Which of the films that contain aluminium has the wanted ionisation energy

We search 10 films that contain aluminium for an ionisation energy of 4.7 eV, with a tolerance of 0.1 eV. Candidates are calculated one by one using PBE+D3(BJ) in CP2K. Structure relaxation was done separately, with PBEsol, before these runs. The table below lists the band gap of each candidate from earlier calculations.

\begin{tabular}{lrrr}
\hline
candidate & crystal structure & film & band gap (eV) \\
\hline
Al2GaSb2As(100) & Imm2 & 4.2 Å & 1.495 \\
AlGaInAs3(11-20) & P3m1 & 4.1 Å & 1.700 \\
AlInB2Sb4(010) & Cm & 8.1 Å & 0.382 \\
AlBiO3(11-20) & R-3 & 5.0 Å & 2.650 \\
Al2O3(0001) & R-3c & 6.5 Å & 5.139 \\
AlGa4P5(100) & I-4m2 & 3.9 Å & 1.949 \\
AlBN2(11-20) & P3m1 & 7.1 Å & 2.434 \\
AlGa4AsP4(100) & Imm2 & 5.8 Å & 0.315 \\
AlGa3In2N6(10-10) & P31m & 14.8 Å & 1.274 \\
AlInO3(100) & C2/m & 12.6 Å & 2.542 \\
\hline
\end{tabular}

For films that contain aluminium, earlier results link a larger band gap to a higher ionisation energy in most cases. The choice of candidates follows this rule. We start with Al2GaSb2As(100) and obtain an ionisation energy of 5.2 eV. We need a lower value and therefore a smaller band gap. The next candidate, AlInB2Sb4(010) (0.382 eV), yields 4.7 eV. This crystal meets the target of 4.7 eV, and the search stops here.